Target: a maximum atomic spin moment of 1.8 μB within 0.1 μB, among 12 crystals that contain sulfur. Each candidate is calculated in turn with PBEsol in GPAW 26.7.0.

The table lists the mean nearest-neighbour distance of each candidate, as obtained in earlier calculations.

```
candidate          mean nearest-neighbour distance (Å)
MnS2 (Pnnm)                                       2.21
TiMnS4 (P2_1/c)                                   2.30
Co3Sn2SeS (R3m)                                   2.30
MnCr4FeS8 (F-43m)                                 2.32
Mn4Se3S (P-43m)                                   2.44
Li2MnSnS4 (Pc)                                    2.39
V3S4 (C2/m)                                       2.33
MnCr3S4 (P2/m)                                    2.37
BaFeTeS (Pmm2)                                    2.64
CdCoS2 (R3m)                                      2.27
GaMo4S8 (F-43m)                                   2.32
MnS2 (Pa-3)                                       2.26
```

For crystals that contain sulfur, earlier results link a larger mean nearest-neighbour distance mostly to a larger maximum atomic spin moment. The search uses this to choose candidates. The first candidate is MnS2 (Pnnm), with a maximum atomic spin moment of 1.1 μB. Since the value is too low, the search moves to a larger mean nearest-neighbour distance: MnS2 (Pa-3) (2.26 Å), giving 1.1 μB. Too low. Next is MnCr4FeS8, whose mean nearest-neighbour distance is larger at 2.32 Å, giving 3.9 μB. By a straight line through the last two results, the target lies at a mean nearest-neighbour distance of about 2.27 Å. CdCoS2 (2.27 Å) is nearest and yields 1.4 μB. This is too low, so a crystal with a larger mean nearest-neighbour distance comes next: TiMnS4, with 2.30 Å. It gives 1.8 μB. The result is within the tolerance, and this crystal is the one sought.